Which of these 15 crystals of two elements has an elastic constant C13 of 41.53 GPa, within 1.00 GPa? To answer that, the candidates were calculated one at a time with PBE+D3(BJ) in VASP. We already have the formation energy of each candidate from previous calculations. They are:

```
candidate	structure	formation energy (eV/atom)
CdI2	R-3m	-0.86
NiO2	R-3m	-0.69
CuCl2	P4/mmm	-0.31
InN	wurtzite	0.01
SnO2	P6_3mc	-1.57
TaSe2	P6_3/mmc	-0.80
ZrO2	CdI2 type	-3.24
NbS2	P6_3/mmc	-1.17
MoS2	R3m	-1.01
BiTe	P-3m1	-0.20
PtPb2	I4/mmm	-0.08
SnSe2	P6_3mc	-0.37
GaSe	P6_3mc	-0.56
SnS2	P6_3mc	-0.53
HfO2	CdI2 type	-3.36
```

Earlier results for crystals of two elements show that those with a higher formation energy mostly have a higher elastic constant C13. That gives a sensible way to choose which candidate to try.

1. The search begins with MoS2. Its elastic constant C13 is 15.52 GPa.
2. That is too low, so the next candidate should have a higher formation energy: InN, with a formation energy of 0.01 eV/atom. It gives 82.14 GPa.
3. A linear estimate from the last two runs gives a formation energy of roughly −0.61 eV/atom. The nearest crystal still available is GaSe (−0.56 eV/atom), with a result of 10.98 GPa.
4. From a linear estimate based on the last two results, a formation energy of about −0.32 eV/atom is needed. Among the remaining crystals CuCl2, at −0.31 eV/atom, is nearest to that. It gives −1.49 GPa.
5. The result for CuCl2 moved away from the target, against the rule of thumb, so the formation energy is not all that counts. The search goes on. Since the value falls short, the next candidate is PtPb2, whose formation energy of −0.08 eV/atom is higher. The result is 42.22 GPa.

That is close enough to 41.53 GPa, so the search stops with this crystal.